Searching crystals of space group Pm that contain nitrogen for a target minimum direct gap

The task is to pick out, from 12 crystals of space group Pm that contain nitrogen, one with a minimum direct gap of 4.14 eV within 0.08 eV. The candidates are calculated singly with PBEsol in GPAW. Before these calculations, we relaxed all structures with PBE.

Each candidate's mean atomic mass is known in advance, and the list is below.

| candidate | mean atomic mass (u) |
|---|---|
| Al3BN4 | 18 |
| HfSi3GeSnN8 | 40 |
| Hf3Si3N8 | 52 |
| GeSn2N4 | 52 |
| B3As3N8 | 26 |
| HfGe2N4 | 54 |
| HfSi5N8 | 31 |
| Ti3Si3N8 | 24 |
| Zr3Si3N8 | 34 |
| Ge2SnN4 | 46 |
| ScAl2BN4 | 21 |
| Si2GeSn3N8 | 43 |

In earlier results for crystals of space group Pm that contain nitrogen, those with a higher mean atomic mass have tended to show a smaller minimum direct gap, and we use that to choose the next candidate.

First up is HfGe2N4, with a minimum direct gap of 1.30 eV.

The value is too low, so we went for ScAl2BN4, which has a lower mean atomic mass of 21 u. It gives 2.47 eV.

Too low. Going to a lower mean atomic mass, we tried Al3BN4 (18 u) and got 4.13 eV.

This is the one we were looking for, found after three runs.